Adjusting strain along [010] under uniaxial stress to reach a target transverse strain in HfTiI8 (P2)

At which strain along [010] under uniaxial stress does the transverse strain of HfTiI8 (P2) come to -0.197 %, to within 0.020 %? This question is addressed through PBE+D3(BJ) calculations carried out in VASP. The runs are restricted to -1, -0.5, +0.5 and +1 %, and no other settings are available.

The initial run was made at +0.5 % and produced -0.100 %.
Because a crystal that is stretched in one direction usually shrinks across it, a value that is too high indicates which side of the range to pursue. The run at +1 % was chosen on that basis and yields -0.197 %.
The target of -0.197 % is thus reached at +1 %, where the value is -0.197 %.